Target: a degree of spin polarisation near the Fermi level of 34 %, give or take 3 %. Candidates: 12 crystals that contain tin. Method: r2SCAN in the unnamed plane-wave code, one crystal per run.

Earlier calculations give the mean nearest-neighbour distance for each candidate, as follows.

| candidate | mean nearest-neighbour distance (Å) |
|---|---|
| AlFe6SnC2 (Fm-3m) | 2.0804 |
| Fe2RuSn (F-43m) | 2.6475 |
| MnCuAgSnSe4 (I-4) | 2.4760 |
| CdCu2SnO4 (P-3m1) | 1.8998 |
| Ti3Sn (Fm-3m) | 2.8565 |
| Co3Au3Sn2 (R-3m) | 2.6231 |
| EuSn3 (Cu3Au type) | 3.3632 |
| Ru2SnPbO6 (P4/mmm) | 2.1345 |
| MoSnO4 (Cmmm) | 2.0336 |
| Cr3Fe3Sn2 (P-6m2) | 2.4617 |
| Ba2RuSnO6 (Fm-3m) | 2.1946 |
| Fe2IrSn (F-43m) | 2.6649 |

The choice is guided by earlier results for crystals that contain tin, in which a larger mean nearest-neighbour distance mostly meant a lower degree of spin polarisation near the Fermi level. Co3Au3Sn2 first. Its degree of spin polarisation near the Fermi level is 48 %. Too high, so we go to a larger mean nearest-neighbour distance: Ti3Sn (2.8565 Å), which gives 27 %. A linear estimate puts the required mean nearest-neighbour distance at about 2.7787 Å. Among the remaining crystals Fe2IrSn, at 2.6649 Å, is nearest. Its result is 35 %. This is the crystal that was sought, with a value matching 34 %.